Which of 8 crystals that contain titanium has a density of 7.08 g/cm³, within 0.09 g/cm³? The density is calculated with PET-OMat-S in UPET, one candidate at a time.

Known mean atomic mass of the candidates:

| candidate | structure | mean atomic mass (u) |
|---|---|---|
| TiNbO4 | Pmn2_1 | 34.13 |
| Ti2SiGe | P2/m | 49.11 |
| TiGa2Ag | P-6m2 | 73.80 |
| Y3Ti3Al2C2 | P4mm | 48.83 |
| ZrTi4N5 | I4/mmm | 35.27 |
| Hf2TiNbO8 | C2/m | 52.15 |
| TiNbH4 | R-3m | 24.13 |
| TiCu4W | F-43m | 80.98 |

Earlier results for crystals that contain titanium show that a higher mean atomic mass mostly goes with a higher density. This guides the choice among the candidates.

The first candidate is TiGa2Ag, with a density of 7.28 g/cm³.

The result is too high, so Hf2TiNbO8 follows, with a lower mean atomic mass of 52.15 u. It yields 7.14 g/cm³.

This crystal meets the target 7.08 g/cm³ within the tolerance and ends the search after two runs.